**Determination of the biaxial strain in the (010) plane at which PbO (Pmn2_1) attains a specified minimum direct gap**

Calculations with rev-vdW-DF2 in VASP 6.6.1 are carried out at several values of the biaxial strain in the (010) plane until the minimum direct gap of PbO (Pmn2_1) lies within 0.01 eV of 1.87 eV. The available runs are limited to the settings -1.6, -0.8, 0, +0.8 and +1.6 %.

Starting at −1.6 %, one obtains 1.74 eV. The search began at the end of the range. That first value was too low. So the remaining settings all lie on one side. Next comes 0 %, which gives 1.81 eV.

A straight line through the last two runs reaches the target at about +1.37 %. The nearest available setting, +1.6 %, gives 1.87 eV. That result lies within the tolerance, and the search is complete.